Goal for Ti2NbN3 (Immm): find the strain along [100] under uniaxial stress at which its transverse strain reaches 0.19 %, within 0.04 %. We calculate this with PBE in VASP. The available settings are limited to -1.5, -0.75, +0.75 and +1.5 %, and the answer must be sought among these.

Run 1 at +0.75 % gives -0.21 %. With the value too low and knowing that a crystal that is stretched in one direction usually shrinks across it, we step over to -1.5 %. That run gives 0.43 %. Drawing a straight line through the last two points puts the target near -0.66 %. So next is -0.75 %: 0.21 %. That meets the target: -0.75 % gives 0.21 %, after three runs.

All runs so far, in the order we ran them:

| strain (%) | transverse strain (%) |
|---|---|
| 0.75 | -0.21 |
| -1.5 | 0.43 |
| -0.75 | 0.21 |